## Search among crystals of space group I2_13 for a crystal with the wanted volume per atom

This search goes through 10 crystals of space group I2_13 one at a time, calculating the volume per atom with PBE+U in VASP, until one reaches 24.08 Å³ within 0.20 Å³.

The mean atomic mass is available for all the candidates, as follows.

```
candidate	mean atomic mass (u)
Gd5Zn2Ru3	122.02
Eu5Zn2Re3	144.92
Cs2Fe2O3	60.79
Eu5Ir3Pb2	175.09
Eu5Al2Ru3	111.70
K2Fe2O3	33.98
Gd5Al2Ru3	114.34
La2Eu3Al2Ir3	136.43
Gd5Ga2Ru3	122.89
Gd5Be2Ru3	110.75
```

Among crystals of space group I2_13, a higher mean atomic mass has mostly gone with a larger volume per atom in earlier results. The search uses this as a guide.

First up is Gd5Zn2Ru3, which gives 22.69 Å³. Below target, hence a candidate with a higher mean atomic mass: Eu5Zn2Re3, with 144.92 u, giving 25.77 Å³. The last two results, joined by a straight line, point to a mean atomic mass of about 132.35 u. Running La2Eu3Al2Ir3 (136.43 u), the nearest remaining, gives 25.28 Å³. As the result is above the target, the next candidate should have a lower mean atomic mass. Gd5Ga2Ru3, at 122.89 u, comes out at 22.87 Å³. Search ended with nothing in range. To reach 24.08 Å³, the crystal would need a mean atomic mass somewhere between 122.89 u and 136.43 u, judging by the results so far and the rule we have followed. No untried candidate falls there. Best result: 25.28 Å³, for La2Eu3Al2Ir3.